On the biaxial strain in the (0001) plane required for a given band gap of SrTiO3 (P6_3/mmc)

The question considered here is which biaxial strain in the (0001) plane gives SrTiO3 (P6_3/mmc) a band gap of 3.947 eV, to within 0.010 eV. It is answered with PBE0 calculations carried out in the unnamed plane-wave code. The crystal structures had been relaxed beforehand with PBEsol. The set of settings at which calculations were possible is limited to 0, +1.2, +2.4 and +3.6 %.

The starting point is 0 %, for which the calculation returns 4.106 eV. A value that is too high at an extreme setting leaves only one direction open. Accordingly, +1.2 % was examined next, and it gave 4.033 eV. A linear estimate from the last two runs places the target near +2.6 %. The closest setting that can be used is +2.4 %, and there the value is 3.952 eV. With this result inside the tolerance, the search is complete after three runs.